### Which of the crystals of space group P4/mmm comes closest to a target maximum zone-centre phonon frequency without LO shift?

Problem: among 12 crystals of space group P4/mmm, find one with a maximum zone-centre phonon frequency without LO shift within 20 cm⁻¹ of 331 cm⁻¹. Method: PBE, in VASP, calculating one candidate after another.

We start from known values. The volume per atom of each candidate has been calculated before, and the table shows the results.

```
candidate  volume per atom (Å³)
SrMgF4                   13.517
CsRbCl2                  34.596
AlMo3                    15.571
Y2ZnRh                   21.516
CoRuSi2                  11.741
NbSnPb2O6                14.129
KTi2BiO6                 12.155
GaAuTeSe                 23.033
MnAl2Ag                  14.844
GaNi3Hg2                 14.690
TaMoC2                   10.843
NbCoRu2                  13.869
```

Among crystals of space group P4/mmm, a larger volume per atom mostly goes with a lower maximum zone-centre phonon frequency without LO shift, according to earlier results. This helps us choose the next candidate.

We start with SrMgF4. The calculation gives 412 cm⁻¹.

Too high. We therefore choose AlMo3, whose volume per atom is larger (15.571 Å³), and find 339 cm⁻¹.

Since this crystal meets the target, the search is finished after two runs.